### Identification of a crystal with a specified density among crystals that contain nickel

The aim is to identify which of 14 crystals that contain nickel has a density of 15.388 g/cm³ within 0.500 g/cm³. Candidates are calculated one after another with r2SCAN in VASP 6.6.1. The candidates are listed below together with their mean atomic mass, which is known beforehand.

| candidate | mean atomic mass (u) |
|---|---|
| CoNiPt (I4mm) | 104 |
| Ni7PtSi8 (Cm) | 52 |
| CsNiCl3 (P6_3/mmc) | 60 |
| NiPt2Rh (P3m1) | 138 |
| Ni2SiGe (Pmm2) | 55 |
| Y3Al4Ni (Im-3m) | 54 |
| ZnAl4Ni (I422) | 39 |
| CoNi2W2Si4 (P3m1) | 73 |
| NiRuSi (P-62m) | 63 |
| Ni3S4 (Fd-3m) | 43 |
| HfCoNiSi2 (C2/m) | 70 |
| FeNiPt2 (P4/mmm) | 126 |
| ZrNi2PdSi4 (Pm) | 53 |
| Ni4Ir5 (I4/mmm) | 133 |

In earlier results for crystals that contain nickel, the density is mostly higher when the mean atomic mass is higher. The selection of candidates is based on this.

For Y3Al4Ni, the first candidate, the calculated density is 4.257 g/cm³. A higher mean atomic mass is sought in the next candidate because the last result lies below the target. This leads to NiPt2Rh, with 138 u, which gives 16.192 g/cm³. From the last two results, a linear estimate points to a mean atomic mass of roughly 132 u. Among those left, Ni4Ir5 is closest with 133 u. It returns 17.053 g/cm³. The calculation of Ni4Ir5 does not follow the rule of thumb, as the result moved away from the target. Other factors besides the mean atomic mass are thus involved, and the search continues. A lower mean atomic mass is sought in the next candidate because the last result lies above the target. This leads to FeNiPt2, with 126 u, which gives 15.481 g/cm³. This is within the tolerance around the target of 15.388 g/cm³, so this crystal is the one sought. The search is ended after four runs.